It was to be found at which biaxial strain in the (110) plane the strain normal to the plane of Sr2TiNbO6 (P4/mmm) comes to −1.76 %, within 0.20 %. For this, calculations were run with PET-OMAD-S in UPET. The settings at which runs are possible are limited to -3, -1.5, +1.5 and +3 %.

A value of −1.09 % was obtained from the first run, at +1.5 %. It is known that a crystal that is stretched in a plane usually gets thinner across it. With the current value too high, the search was therefore moved to +3 %, where −2.13 % was found. The search ended without a suitable setting. The results for +1.5 % and +3 %, which are neighbours among the available settings, enclose the target of −1.76 %, yet both lie outside the tolerance. +3 % comes closest, at −2.13 %, and linear interpolation between the two gives about +2.5 % for the target.